Selecting from films with (100) faces by ionisation energy

Sought: a crystal among 10 films with (100) faces with an ionisation energy of 4.5 eV, to within 0.1 eV. Calculations use PW91 in Quantum ESPRESSO, one candidate after another. The structures used here had earlier been relaxed with PBEsol.

Each candidate's band gap is known from earlier calculations and appears in the following table.

| candidate | crystal structure | film | band gap (eV) |
|---|---|---|---|
| Si2CN4(100) | Aea2 | 13.8 Å | 3.761 |
| Zr5Ti5Se2O18(100) | – | 10 Å, Se at the surface | 2.133 |
| RbC2N3(100) | Pbcm | 8.6 Å | 4.541 |
| Bi2SeO2(100) | I4/mmm | 3.9 Å | 1.568 |
| GeO2(100) | P4_32_12 | 10.0 Å | 3.120 |
| ZrTiO4(100) | – | 10 Å, O at the surface | 2.412 |
| Pb2SeS(100) | P4/nmm | 8.6 Å | 1.033 |
| Cs2NF(100) | – | 7 Å, Cs at the surface | 0.699 |
| RbAuS(100) | Cmcm | 13.2 Å | 1.914 |
| Al5As3P2(100) | Imm2 | 7.9 Å | 1.269 |

Within films with (100) faces, band gap and ionisation energy mostly rise together in earlier results, with a larger band gap giving a higher ionisation energy. This guides which candidate comes next. First up is Cs2NF(100), with a result of 4.1 eV. The value falls short, so the next candidate has a larger band gap: Pb2SeS(100) (1.033 eV), giving 4.5 eV. This crystal meets the target within the tolerance, which ends the search.